## Finding the biaxial strain in the (0001) plane that gives Zn4SeS3 (P3m1) the wanted volume per atom

Goal: find the biaxial strain in the (0001) plane at which the volume per atom of Zn4SeS3 (P3m1) reaches 20.25 Å³, within 0.02 Å³. Calculations with PET-OMAD-S in UPET 0.3.1 answer this. Possible settings: 0, +0.5, +1 and +1.5 % only.

Run one is at 0 % and gives 19.99 Å³. Current result too low, and stretching a crystal usually gives it more volume, so the search moves to +0.5 %. Result: 20.13 Å³. Following a straight line through the last two runs, about +0.93 % should hit the target. At +1 %, the nearest setting available, the result is 20.26 Å³. The search ends with this run, as the result lies within the tolerance.